Calculations with MACE-MPA-0 in MACE, carried out for one candidate at a time, are used to find which of 10 crystals of three elements has a longitudinal speed of sound of 5.9 km/s within 0.1 km/s. The mean nearest-neighbour distance of every candidate is known from earlier calculations and is given in the following table.

```
candidate     structure  mean nearest-neighbour distance (Å)
LiTbSn     half-Heusler                               2.8643
Cs6I4O             R-3c                               3.2803
Mn2CoNi          P4/mmm                               2.5113
NiPtRu2            P2/m                               2.6760
HfTaB2           P4/mmm                               2.3565
MnNi2Pt            Cmmm                               2.6136
CaZn10Cd         P6/mmm                               2.6994
HfCdO3              R32                               2.1257
Li2IBr           P4/mmm                               2.8796
YSc2N3             Cmcm                               2.2615
```

For crystals of three elements, previous results show a lower longitudinal speed of sound in most cases where the mean nearest-neighbour distance is larger. This relation directs the search.

The search begins with LiTbSn, whose longitudinal speed of sound comes out as 3.7 km/s.

Since the result is too low, Mn2CoNi is chosen next for its smaller mean nearest-neighbour distance (2.5113 Å). Its calculation yields 5.9 km/s.

With its result inside the tolerance, this crystal is the one sought, and no further candidates are examined.